The task is to find the biaxial strain in the (0001) plane that brings the density of V2C (CdI2 type) to 5.89 g/cm³, within 0.01 g/cm³, using PBEsol in the unnamed plane-wave code. Our options for the calculation are 0, +0.75, +1.5 and +2.25 %. Any answer has to be one of these.

Our first run is at 0 %, and it returns 5.96 g/cm³. With the value too high, and given that stretching a crystal usually lowers its density, the next setting to try is +0.75 %. It gives 5.89 g/cm³. Here the result is inside the tolerance, and the search is done after two runs.